Volume per atom of Ba2AgSb (Heusler) as a function of biaxial strain in the (110) plane

Calculations with MACE-MPA-0 in MACE were run to find the biaxial strain in the (110) plane that brings the volume per atom of Ba2AgSb (Heusler) to 37.2 Å³, within 0.1 Å³. For this search, the permitted settings are -1, -0.5, 0, +0.5 and +1 % and no others.

A first run at +1 % results in 38.0 Å³. So far the value is too high. Since stretching a crystal usually gives it more volume, the next setting lies on the side that corrects this, and +0.5 % gives 37.7 Å³. A straight line through the last two runs reaches the target at about -0.33 %. The nearest available setting is -0.5 %, which gives 37.2 Å³. That is close enough to 37.2 Å³, so the search stops after three runs.